This search looks for a crystal with a formation energy of -0.91 eV/atom, within 0.08 eV/atom, among 14 crystals that contain cadmium. Each candidate in turn gets an r2SCAN calculation in the unnamed code.

We already know the mean atomic mass of each candidate. The values follow.

| candidate | structure | mean atomic mass (u) |
|---|---|---|
| Ba4CdHgSn2 | R-3m | 137.5 |
| MgCd3Te2Se2 | P3m1 | 96.8 |
| Zn3Cd2SeS4 | I-4m2 | 62.8 |
| SrCdO2 | P4/mmm | 58.0 |
| Cd4Ni | I4/mmm | 101.7 |
| CdAg2SiTe4 | I-42m | 108.3 |
| Cd2TeSe | R3m | 107.8 |
| Sr2CdSe2F2 | P-4m2 | 69.1 |
| Cd4SeS3 | P3m1 | 78.1 |
| MnCd4Te4Se | R3m | 109.4 |
| ZnCdSiS4 | Imma | 47.7 |
| CdPbS2 | I4/mcm | 95.9 |
| SrCd2Si2 | P-3m1 | 73.7 |
| MgCd2TeO6 | Fm-3m | 47.3 |

For crystals that contain cadmium, earlier results indicate that the mean atomic mass and the formation energy mostly rise together. The search therefore picks candidates by their mean atomic mass.

1. First, we calculate MgCd2TeO6 and obtain -1.43 eV/atom.
2. The result lies below the target. We move to a higher mean atomic mass and take Zn3Cd2SeS4 (62.8 u), which yields -0.89 eV/atom.

That identifies the crystal in question, which ends the search after two runs.